Finding the thickness of a film with (10-10) faces that gives ZnNiTe2 (P-3m1) a chosen work function

Which thickness of a film with (10-10) faces gives ZnNiTe2 (P-3m1) a work function of 4.73 eV, within 0.01 eV? To find out, we calculate the work function with PBEsol in VASP at several settings. Only the settings 3.7, 7.3, 11 and 14.6 Å are open to calculation, and no values in between can be tried.

The search opens with a run at 3.7 Å, which gives 4.51 eV. An extreme setting was used first, and it produced a value below what we want. The search can only go one way from there. The next run, with 11 Å, gives 4.79 eV. The target lies between the results at 3.7 Å and 11 Å, so we try 7.3 Å, which lies between them. It gives 4.73 eV. The search is finished, since this value is close enough to 4.73 eV. It took three runs.